# Progress on finding the biaxial strain in the (001) plane that gives SiGeSn2 (Pmm2) the wanted volume per atom

We have been determining, by calculation with GFN1-xTB in tblite 0.8.0, which biaxial strain in the (001) plane gives SiGeSn2 (Pmm2) a volume per atom of 27.62 Å³ to within 0.01 Å³. The set of settings we were able to run comprises -0.5, 0, +0.5 and +1 % and nothing else.

The first run, at −0.5 %, gave 27.54 Å³. Since stretching a crystal usually gives it more volume, and the value found so far was too low, the search shifted to 0 %, where the result was 27.63 Å³. That is close enough to the target of 27.62 Å³, and no further runs were needed.